**Selecting a crystal with a target minimum direct gap from crystals of three elements**

To identify a crystal with a minimum direct gap of 6.1 eV (tolerance 0.1 eV) among 10 crystals of three elements, LAK calculations were run in VASP for one candidate at a time. Structural relaxation had been carried out beforehand with PBE, and those structures were used without change. The mean atomic mass was already known for every candidate and is listed below.

```
candidate  structure  mean atomic mass (u)
AlGaO3          C2/m                  28.9
CdSnO3           R32                  55.8
AlBiO3           R3c                  56.8
Mg2AsI           R3m                  62.6
Al2B3Sb5       I-4m2                  69.5
LuAlO3           R3c                  50.0
Zn2TeSe        P-4m2                  84.3
KAuBr2         P-3m1                  99.0
Mg2Zn3Te5        R3m                  88.3
Cd2TeSe          R3m                 107.8
```

Earlier results for crystals of three elements showed that those with a higher mean atomic mass mostly had a smaller minimum direct gap. This guided the choice of candidates.

A first calculation for Mg2Zn3Te5 yielded a minimum direct gap of 2.0 eV. As the last result was too low, the search moved to a lower mean atomic mass and took LuAlO3 (50.0 u), giving 6.1 eV. With this result, the crystal that was looked for had been found.